## Reaching a set density in Ge2BiSbTeSe4 (Cm) by changing the biaxial strain in the (100) plane

The question is at which biaxial strain in the (100) plane the density of Ge2BiSbTeSe4 (Cm) reaches 5.91 g/cm³, within 0.01 g/cm³. We answer it with PET-OMat-S calculations in UPET. Any run has to use one of -3.6, -2.4, -1.2 and 0 %. Settings in between are not available.

Run one, at 0 %: 5.75 g/cm³. We are too low at the moment. We know that stretching a crystal usually lowers its density. That points to -2.4 %, which gives 5.91 g/cm³. That lands within the tolerance around the target 5.91 g/cm³, and we stop.